## Share of Cu replaced by Pd needed for the target lattice parameter b of Cu3AsP (Pmm2)

Using PET-OMAD-S in UPET 0.3.1, we search for the share of Cu replaced by Pd at which the lattice parameter b of Cu3AsP (Pmm2) equals 4.0532 Å within 0.0050 Å. Only the settings 0, 16.7, 66.7, 83.3 and 100 % are available for runs.

We start at 83.3 % and obtain 4.0683 Å.

This is too high, and one run does not show which way to go, so a second run follows at 66.7 %. It gives 4.0420 Å.

Neither 66.7 % nor 83.3 %, adjacent among the available settings, comes within tolerance of the target, although 4.0532 Å lies between their results. The nearer one is 66.7 % (4.0420 Å). Interpolating linearly, the target would be reached at about 74 %.